Goal: find the strain along [100] under uniaxial stress at which the minimum direct gap of Ge4TeSe2S (Pm) reaches 0.640 eV, within 0.007 eV. We run rev-vdW-DF2 calculations in Quantum ESPRESSO 7.5. We can run the calculations only at -2, -1, 0, +1 and +2 %.

At 0 % the calculation returns 0.708 eV. Above target, direction unknown. Second run at -2 %: 0.639 eV. The value is close enough to 0.640 eV, so the search closes after two runs. We interpolate between runs and find that exactly 0.640 eV corresponds to about -1.97 %.